The aim was to find which of 12 crystals that contain calcium had a volume per atom of 31.7 Å³, within 0.7 Å³. The volume per atom was calculated with PBE+rVV10L in VASP 6.6.1 for one candidate at a time. For all candidates, the mean atomic mass was available beforehand. The values are listed below.

```
candidate      structure  mean atomic mass (u)
CaLi4CdGe2          R-3m                    41
Ca3BN3            P4/mmm                    25
SrCaHg2          Heusler                   132
Ca2FeCuO4         P4/mmm                    33
Ca2TiRuO6           I4/m                    33
CaLi4CdSn2          R-3m                    52
CaLi4CdSi2          R-3m                    30
CaHF        half-Heusler                    20
Ca2HfRuO6           I4/m                    46
CaAlSi             P-6m2                    32
CaSe           rock salt                    60
CaTe           rock salt                    84
```

The choice of candidates was guided by earlier results for crystals that contain calcium, in which the volume per atom was mostly larger where the mean atomic mass was higher.

The first candidate was CaLi4CdSn2, whose volume per atom came out as 20.3 Å³.

As the value fell short of the target, the next candidate was CaTe, whose mean atomic mass was higher at 84 u. The result was 32.1 Å³.

This result identified the crystal that had been sought, after two runs.